## Finding the biaxial strain in the (0001) plane that gives ZrCdAu6Se6 (R3) a chosen band gap

Goal of this search: a band gap of 0.539 eV for ZrCdAu6Se6 (R3), with a tolerance of 0.004 eV. The setting varied is biaxial strain in the (0001) plane. Calculations use PBEsol in GPAW with local orbitals. The choice of settings is fixed. Calculations can be done at -0.75, 0, +0.75 and +1.5 %, and at no other values.

We start at 0 %. The result is 0.561 eV. Above target. To learn which way to move, a second run is made at +1.5 %. It gives 0.625 eV. The linear estimate from the last two runs is -0.52 %. Nearest to that is -0.75 %, which gives 0.540 eV. The result matches 0.539 eV within the tolerance. We stop here.

Below, the same runs are shown as a table, from first to last.

```json
[
  {"strain (%)": 0, "band gap (eV)": 0.561},
  {"strain (%)": 1.5, "band gap (eV)": 0.625},
  {"strain (%)": -0.75, "band gap (eV)": 0.540}
]
```